### Biaxial strain in the (001) plane needed for a target volume per atom in Mg2ZnCdS4 (I-42m)

Task: find the biaxial strain in the (001) plane at which the volume per atom of Mg2ZnCdS4 (I-42m) reaches 22.60 Å³, within 0.03 Å³. Calculations with PBE in VASP. Runs are available only at -2.4, -1.2, 0, +1.2 and +2.4 %.

At 0 %: 22.98 Å³. -2.4 % was chosen next because stretching a crystal usually gives it more volume and the value so far is too high. It gives 22.59 Å³. The result is close enough to 22.60 Å³. Search ends.